The task is to find the compressive stress along z at which WSi2 (I4/mmm) has a shortest interatomic distance of 2.601 Å, to within 0.002 Å. The calculations use r2SCAN in the unnamed plane-wave code. The calculations can be set up for the following settings and no others: -8, -5, 0 and 0.5 GPa.

Starting at -8 GPa gives 2.615 Å. The first result, taken at an end of the range, was too high. This leaves only one direction open. Running with -5 GPa gives 2.601 Å. The deviation from the target of 2.601 Å is within the tolerance, so no further runs are needed.